Finding the biaxial strain in the (001) plane that gives YAgTeS (Pmm2) a chosen minimum direct gap

Our task is to find the biaxial strain in the (001) plane for which the minimum direct gap of YAgTeS (Pmm2) comes to 0.529 eV, allowing a deviation of 0.010 eV. The calculations are done with PBEsol in FLEUR. Before these calculations, the structures had been relaxed with another method, r2SCAN. The calculations can only be run at the following settings: -2, -1, 0 and +1 %.

We begin at 0 % and obtain 0.597 eV. The value is above the target. With only one point we cannot yet say in which direction to move, so we try −2 % next and get 0.497 eV.

The last two runs define a straight line, and it meets the target at about −1.4 %. Since −1 % is the nearest setting we can use, we run there and find 0.550 eV. The search ends without a setting that meets the target. The target of 0.529 eV lies between the results for −2 % and −1 %, which are neighbouring settings, but neither result is within the tolerance. The closer of the two is −1 %, with 0.550 eV. A straight line between the two results reaches the target at about −1.4 %.